# Searching crystals of three elements for a chosen refractive index

Which of 10 crystals of three elements had a refractive index of 3.142, within 0.050? The refractive index was calculated for one candidate at a time with PBEsol in VASP. The table below shows the band gap for every candidate, taken from earlier calculations.

| candidate | structure | band gap (eV) |
|---|---|---|
| TaIrSi | half-Heusler | 0.76 |
| CaZn2O3 | I-4m2 | 1.42 |
| BaPb3O4 | I4mm | 1.87 |
| Sr2NCl | R-3m | 1.77 |
| ZnCO3 | R-3c | 3.61 |
| TiGeO3 | cubic perovskite | 2.02 |
| SnSiO4 | I-4m2 | 1.98 |
| ScAl5N6 | C2/m | 2.51 |
| LiYF4 | I4_1/a | 7.99 |
| Al3BiO6 | R3 | 2.65 |

This rule held for crystals of three elements in earlier results: those with a larger band gap mostly had a lower refractive index. It shaped the order of the search.

The first candidate was LiYF4, with a refractive index of 1.538. With the result too low, the next pick was ZnCO3, whose band gap was smaller at 3.61 eV. It gave 1.867. Since the value was below the target, TaIrSi was tried next, with a smaller band gap of 0.76 eV. The result was 4.209. Joining the last two results with a straight line suggested a band gap near 2.06 eV. TiGeO3, at 2.02 eV, was the nearest remaining choice and gave 3.120. This was the crystal in question, since its value lay within the tolerance of the target.